Problem: which of 11 films with (010) faces has a surface energy of 2.22 J/m², within 0.04 J/m²? The surface energy is calculated with MACE-MPA-0+D3(BJ) in MACE, one candidate at a time. Given data: the mean nearest-neighbour distance of every candidate, taken from earlier calculations.

| candidate | crystal structure | film | mean nearest-neighbour distance (Å) |
|---|---|---|---|
| TaAlN2O(010) | Cc | 6.1 Å | 1.792 |
| TaNbO5(010) | P2_1/m | 9.6 Å | 1.901 |
| In3AsPN(010) | Cm | 8.1 Å | 2.278 |
| Ga3SbP2(010) | Imm2 | 6.1 Å | 2.381 |
| ScAlCu2O4(010) | C2/m | 6.1 Å | 1.852 |
| GaInN2(010) | Pmc2_1 | 5.8 Å | 1.972 |
| Si2N2O(010) | Cmc2_1 | 8.3 Å | 1.648 |
| TiSiN2O(010) | Cc | 8.7 Å | 1.687 |
| LiInSe2(010) | Pna2_1 | 17.1 Å | 2.515 |
| TiVO4(010) | Pmn2_1 | 3.7 Å | 1.829 |
| LaTaO4(010) | Cmc2_1 | 7.5 Å | 2.033 |

Guide for the choice: in earlier results for films with (010) faces, the surface energy is mostly lower where the mean nearest-neighbour distance is larger.

First comes LiInSe2(010). Its surface energy is 0.56 J/m².

To bring the value up, Si2N2O(010) is taken next, since its mean nearest-neighbour distance is smaller (1.648 Å). The result is 2.24 J/m².

That matches the target of 2.22 J/m², and the search stops after two runs.